The volume per atom of crystals that contain aluminium and the search for a wanted value

The question here is which of 15 crystals that contain aluminium has a volume per atom of 24.24 Å³, within 0.70 Å³. The volume per atom is calculated with MACE-MPA-0 in MACE, for one candidate at a time. For guidance we have the mean atomic mass of each candidate, which is known in advance and given in the following table.

```
candidate      structure  mean atomic mass (u)
Al4Ga4AsP3N4         R3m                 38.17
AlCuPt2           P4/mmm                120.17
LaAlAsP             P3m1                 67.95
La2AlFeO6            R-3                 45.66
La2TiAlSe6        P4/mmm                 82.65
AlCuRu2             Pmm2                 73.17
Al8Ni6CuAg          Cmmm                 46.21
AlInSbAs            Pmm2                 84.62
Al3InPd2            Fmm2                 68.10
TaAlO4            I4_1/a                 45.32
Al3CoNi4Si2         Amm2                 43.08
NdAl4Co             Pmma                 51.85
LiZnAl4Fe2Ni4         Pm                 43.89
AlAuSn2            P-3m1                115.34
La2AlBiO6         P4/mmm                 60.98
```

For crystals that contain aluminium, earlier results suggest a simple guide: a higher mean atomic mass usually comes with a larger volume per atom. The choice of candidates follows this rule.

1. The first candidate is Al3InPd2, whose volume per atom comes out as 17.22 Å³.
2. As the last result is too low, we move to AlInSbAs, whose mean atomic mass is higher at 84.62 u, and obtain 29.44 Å³.
3. Taking the last two results as lying on a straight line, one expects the target near a mean atomic mass of 77.59 u. We therefore calculate AlCuRu2, whose mean atomic mass of 73.17 u is the closest left, and obtain 13.57 Å³.
4. A linear estimate through the last two points gives a mean atomic mass of about 80.87 u for the target. The remaining candidate closest to this is La2TiAlSe6, with 82.65 u, and the calculation gives 24.06 Å³.

This is the crystal that was sought, and the search ends here.